Suppose we want a crystal with a maximum atomic spin moment of 2.91 μB, give or take 0.20 μB, among 10 crystals that contain gallium. We calculate the maximum atomic spin moment of the candidates one by one with PBE+U, using VASP 6.6.1.

The following table gives, for each candidate, the volume per atom found in earlier calculations.

```
candidate    structure  volume per atom (Å³)
Gd3Ga8Au3         Immm                  19.5
Gd2MnGa6In2     P4/mmm                  20.6
CaCr2Ga2O7        C2/c                  14.4
Gd2MnGa8        P4/mmm                  19.1
AlGaCo2O5     P6_3/mmc                  11.0
La2GaCoO6          R-3                  11.7
K2Mn3GaO8         C2/m                  13.0
VGaO2F2           C2/c                  12.7
BaMnGa4O8         Imm2                  13.8
Sr2GaCoO5         Fmmm                  13.8
```

To choose among the candidates, we relied on a trend seen in earlier results for crystals that contain gallium: a larger volume per atom mostly goes with a larger maximum atomic spin moment.

We start with AlGaCo2O5. Its maximum atomic spin moment is 2.69 μB. That lies below the target, so we move to La2GaCoO6, which has a larger volume per atom of 11.7 Å³. The calculation gives 0.00 μB. Against the rule of thumb, La2GaCoO6 takes us further from the target. The volume per atom is clearly not the whole story, but the search goes on. Since we are below the target, we look for a larger volume per atom. For CaCr2Ga2O7 it is 14.4 Å³, and the result is 2.94 μB. This crystal fulfils the target of 2.91 μB. It is the one we were looking for, found after three runs.